Finding the number of layers that gives GaInSe2 (Cm) the wanted band gap

Target: a band gap of 1.38 eV for GaInSe2 (Cm), within 0.03 eV, to be reached by adjusting the number of layers. Runs use r2SCAN+D3(BJ) in the unnamed code. Possible settings: 1, 2, 3 and 4 layers only.

The first run, at 2 layers, gives 1.66 eV. The result lies above the target, so a second run at 4 layers is needed to find the direction. It gives 1.37 eV. Close enough to 1.38 eV, and the search stops here.